The aim here is to find the strain along [0001] under uniaxial stress at which GaIn3N4 (P3m1) has a transverse strain of 0.411 %, within 0.040 %, using PET-OMat-S calculations in UPET. Calculations can be carried out only at -1.6, -0.8, +0.8 and +1.6 %, so any answer is restricted to these settings.

The search begins with a run at +0.8 %. The result is −0.199 %. Because a crystal that is stretched in one direction usually shrinks across it and the current value is too low, the workflow selects −1.6 % as the next setting. It returns 0.438 %. This lies within the tolerance, so the search ends. Between the runs made, the value of 0.411 % itself would be reached at approximately −1.498 %.